I searched 16 crystals of space group R-3m for one with a density of 3.3 g/cm³, allowing 0.2 g/cm³ either way. The density of each candidate came from a separate PBE calculation in VASP 6.6.1.

What we did know from the start is the mean atomic mass of each crystal:

```
candidate	mean atomic mass (u)
Li3Se2	36
Cu3Sn2	86
AlN	20
ZnSn3N2	75
Si2N	23
KCl2	37
LiMg6Mo	31
SrWN2	75
Tl2Si3	99
TaAl3O	56
CdCl3	55
BeC2	11
ZnCd2Te3	112
Zr2C	65
YHf2O2	96
Al3C2	21
```

Among crystals of space group R-3m, a higher mean atomic mass has mostly gone with a higher density in earlier results. I used that to guide the choice.

The search begins with KCl2. Its density is 1.9 g/cm³.

The result is below the target. I therefore moved to a crystal with a higher mean atomic mass, namely Zr2C (65 u), which gives 6.2 g/cm³.

Drawing a straight line through the last two points, the target should lie near a mean atomic mass of 46 u. The closest remaining candidate is CdCl3 at 55 u, which gives 3.3 g/cm³.

This crystal is the answer, since its result is within the tolerance of the target.